At which uniaxial strain along z does the pressure of MoSi2 (I4/mmm) reach −3.0 GPa? A deviation of 0.4 GPa is allowed. The runs use PBEsol in the unnamed code. The settings at which a calculation may be performed are restricted to -3, -2.5, -2, -1.5, -1, -0.5, +0.5, +1, +1.5, +2, +2.5 and +3 %.

The search begins at +3 %. There the value is −6.3 GPa. So far the result was too low. It is known that stretching a crystal lowers the pressure in it. That pointed to −0.5 % as the next setting. The run gave 1.2 GPa.

A linear estimate puts the target near +1.46 %. The nearest setting available is +1.5 %. There the result is −3.3 GPa. The target is met within the tolerance. That ends the search after three runs.